Which of 9 crystals that contain silicon has a Debye temperature of 501 K, within 20 K? The Debye temperature is calculated with PET-OMAD-S in UPET 0.3.1, one candidate at a time. Previously calculated values of volume per atom are as follows.

```
candidate	structure	volume per atom (Å³)
MnSi	CsCl type	10.6
MgSiN2	P3m1	10.9
SiO2	P3_121	12.9
Si3Ge3N8	R-3m	9.1
Si5SnN8	I-4	10.5
Si2Ge3Sn	Cmc2_1	23.3
TiPt3Si4	Pm	15.0
Ti2NbMoSi4	Pmm2	14.7
Hf3Si3N8	P31c	13.3
```

Among crystals that contain silicon, those with a larger volume per atom have mostly had a lower Debye temperature in earlier results, and the search uses this as a guide.

First, TiPt3Si4 is calculated. Its Debye temperature is 322 K.

This is below the target, so the next candidate has a smaller volume per atom: MgSiN2, with a volume per atom of 10.9 Å³. It gives 787 K.

Linear estimation from the last two results places the target near a volume per atom of 13.4 Å³. The closest remaining candidate is Hf3Si3N8, at 13.3 Å³, which gives 344 K.

A straight line through the last two results puts the target at a volume per atom of about 12.4 Å³. Of the remaining candidates, SiO2 comes nearest (12.9 Å³) and gives 545 K.

The search ends without a match. From the results so far and the rule that guided the search, the wanted crystal should have a volume per atom between 12.9 Å³ and 13.3 Å³, but none of the untried candidates lies in that interval. The closest result was that of SiO2, at 545 K.